I look for a maximum zone-centre phonon frequency without LO shift of 559 cm⁻¹, within 20 cm⁻¹, among 12 crystals of space group R-3m. The calculations are done with PBE in VASP, one crystal at a time. Earlier calculations give me the mean nearest-neighbour distance for each candidate, as follows.

```json
[
  {"candidate": "KNaCl2", "mean nearest-neighbour distance (Å)": 2.9660},
  {"candidate": "Mg4SiGe", "mean nearest-neighbour distance (Å)": 2.7588},
  {"candidate": "HgSnSe2", "mean nearest-neighbour distance (Å)": 2.9570},
  {"candidate": "CsNaCl2", "mean nearest-neighbour distance (Å)": 3.0902},
  {"candidate": "TlBiS2", "mean nearest-neighbour distance (Å)": 2.9558},
  {"candidate": "Hf2Si", "mean nearest-neighbour distance (Å)": 2.6045},
  {"candidate": "Hf2CO", "mean nearest-neighbour distance (Å)": 2.2750},
  {"candidate": "InCuO2", "mean nearest-neighbour distance (Å)": 1.9425},
  {"candidate": "Na2BrCl", "mean nearest-neighbour distance (Å)": 2.9042},
  {"candidate": "LiHF2", "mean nearest-neighbour distance (Å)": 1.3725},
  {"candidate": "CoAgO2", "mean nearest-neighbour distance (Å)": 2.1106},
  {"candidate": "SnPbSe2", "mean nearest-neighbour distance (Å)": 3.0541}
]
```

Among crystals of space group R-3m, a larger mean nearest-neighbour distance has mostly gone with a lower maximum zone-centre phonon frequency without LO shift in earlier results, so I let that steer the search. To begin, I calculate CsNaCl2 and obtain a maximum zone-centre phonon frequency without LO shift of 154 cm⁻¹. The value falls short, so I look for a smaller mean nearest-neighbour distance and pick Hf2Si, at 2.6045 Å. Its result is 378 cm⁻¹. Drawing a straight line through the two latest points, I expect the target at a mean nearest-neighbour distance of about 2.2120 Å. I take Hf2CO, at 2.2750 Å, the nearest one left, and obtain 659 cm⁻¹. After three runs, I have to stop the search here. From the results so far and the rule that guided it, the crystal I want should have a mean nearest-neighbour distance between 2.2750 Å and 2.6045 Å, but none of the candidates I have not yet tried falls in that range. The closest I came was Hf2CO, with 659 cm⁻¹.